The question here is at which biaxial strain in the (110) plane the Fermi velocity of TaRu (P4/mmm) comes to 4.805 ×10⁵ m/s, to within 0.006 ×10⁵ m/s. Calculations with PBE in SIESTA 5.4.2 are used to find it. Only the following settings can be computed: -1, 0, +1 and +2 %.

Our starting point is 0 %. There the result is 4.765 ×10⁵ m/s. We are too low so far, but one point alone does not show the direction. A run at +1 % gives 4.809 ×10⁵ m/s. With this, the target of 4.805 ×10⁵ m/s is met within the tolerance, and we stop.